Screening films with (11-20) faces by electron affinity

We look for a crystal among 9 films with (11-20) faces whose electron affinity is 3.542 eV, within 0.030 eV. The electron affinity is calculated with PBE, using GPAW 26.7.0, for one candidate after the other.

For each candidate we already have the band gap from previous calculations:

| candidate | crystal structure | film | band gap (eV) |
|---|---|---|---|
| Mg2ZnTe2S(11-20) | P3m1 | 8.7 Å | 1.962 |
| BaSrF4(11-20) | R-3m | 8.6 Å | 5.485 |
| ZnHgSeS(11-20) | P3m1 | 8.3 Å | 1.378 |
| Cd3TeSeS(11-20) | P3m1 | 6.6 Å | 1.482 |
| In3SbP2(11-20) | P3m1 | 8.7 Å | 0.933 |
| Mg3TeSeS(11-20) | P3m1 | 8.6 Å | 2.319 |
| CdHg2Te2S(11-20) | P3m1 | 6.8 Å | 1.056 |
| Be2Cd2TeS3(11-20) | P3m1 | 5.9 Å | 1.884 |
| MgZnSeS(11-20) | P3m1 | 10.1 Å | 2.446 |

We can narrow the search with a trend seen in earlier results for films with (11-20) faces: those with a larger band gap mostly have a smaller electron affinity.

The search starts with CdHg2Te2S(11-20), which gives 4.200 eV.

The value lies above the target. We therefore choose a crystal with a larger band gap, namely Mg2ZnTe2S(11-20) (1.962 eV), which gives 3.768 eV.

Drawing a straight line through the previous two points, the target should be near a band gap of 2.436 eV. The nearest remaining candidate is MgZnSeS(11-20), at 2.446 eV, which gives 3.548 eV.

This result meets the tolerance, so this crystal is the one we wanted.